Matching the maximum zone-centre phonon frequency without LO shift of GeN2 (Pa-3) to a goal through the biaxial strain in the (001) plane

At what biaxial strain in the (001) plane does the maximum zone-centre phonon frequency without LO shift of GeN2 (Pa-3) come to 973 cm⁻¹, within 1 cm⁻¹? Calculations with r2SCAN+D3(BJ) in the unnamed code answer this. The available settings are limited to 0, +0.5, +1 and +1.5 %.

The first run, at 0 %, gives 993 cm⁻¹. The first run already used a setting at one end of the range, and its result came out too high. That leaves only the settings on one side, so the next run uses +0.5 %, which gives 986 cm⁻¹.

The last two runs, joined by a straight line, put the target at roughly +1.43 %. At +1.5 %, the closest setting to that, the result is 973 cm⁻¹. The result is close enough to the target, so we are done after three runs.